The question is which pressure brings the density of CsPbI2Br (P4/mmm) to 5.090 g/cm³, within 0.040 g/cm³. Runs with PBEsol in VASP are used to find it. The available runs cover the settings 0, 1, 2 and 4 GPa. No other setting can be run.

The first run, at 0 GPa, gives 4.856 g/cm³.

The value obtained so far was too low. It is known that pressure raises the density. The next run therefore used 2 GPa, on the side this points to. It gave 5.298 g/cm³.

Following a straight line through the two latest results, the target should lie near 1.1 GPa. The run is made at 1 GPa and yields 5.094 g/cm³.

This result lies within the tolerance, so the search ends here.